At which pressure does the lattice parameter c of AgW3 (Cmmm) reach 9.082 Å, within 0.005 Å? Calculations with PBEsol in VASP answer this. The available settings are 0, 1.5, 3 and 4.5 GPa, and no other values can be run.

A first run is made at 3 GPa, and it gives 9.070 Å. The value so far is too low. Since pressure usually shortens the lattice parameters, the next setting to try is 1.5 GPa, which gives 9.093 Å. The search ends without a match. The results for 1.5 GPa and 3 GPa, which sit next to each other among the available settings, lie on either side of 9.082 Å, and neither is within the tolerance. The best of them is 1.5 GPa with 9.093 Å. A straight line between them meets the target near 2.2 GPa.